Which pressure brings the volume per atom of BaSrZrTiO6 (Pmmm) to 12.938 Å³, within 0.030 Å³? Calculations with rigid-ion Morse in LAMMPS can answer this. The available settings are limited to 0, 2, 4, 6 and 8 GPa, so the answer has to be taken from among these.

At 0 GPa, the calculation gives 13.488 Å³. Because pressure lowers the volume per atom, and the current value is too high, the appropriate next step is 2 GPa. The run there gives 13.337 Å³.

Linearly, the target would be reached at about 7.3 GPa. The nearest setting available is 8 GPa, and it yields 12.935 Å³. With the result inside the tolerance, the search stops at this point.